### A search over crystals of space group R3m for a given shear modulus

Which of these 10 crystals of space group R3m has a shear modulus of 66.76 GPa, within 2.00 GPa? To find out, I calculate the shear modulus for one candidate at a time with PET-OMat-S in UPET. Here is the volume per atom of each candidate, as known from earlier calculations:

| candidate | volume per atom (Å³) |
|---|---|
| AlIn2As2P5 | 23.790 |
| MgIn3Pt2 | 22.172 |
| ZrHf2Ti2N5 | 10.958 |
| AlIn4Sb5 | 35.222 |
| MgAlInO4 | 11.530 |
| MgZn2Cd2S5 | 23.099 |
| Sr3VMnO8 | 14.475 |
| Mg2Be2TeSe3 | 23.517 |
| Rb4MoSeS3 | 35.406 |
| AgInTe2 | 35.310 |

The choice was guided by earlier results for crystals of space group R3m, where those with a larger volume per atom mostly had a lower shear modulus. Starting with ZrHf2Ti2N5, the result was 144.53 GPa. The value is too high, so the next choice was AlIn2As2P5, whose volume per atom is larger at 23.790 Å³. It came out at 20.17 GPa. The value is too low, so the next choice was Sr3VMnO8, whose volume per atom is smaller at 14.475 Å³. It came out at 30.94 GPa. Since the result is below the target, I moved to a smaller volume per atom and took MgAlInO4 (11.530 Å³), which gave 67.29 GPa. That matches the target of 66.76 GPa within the tolerance, so this is the crystal I was looking for. It took four runs to find it.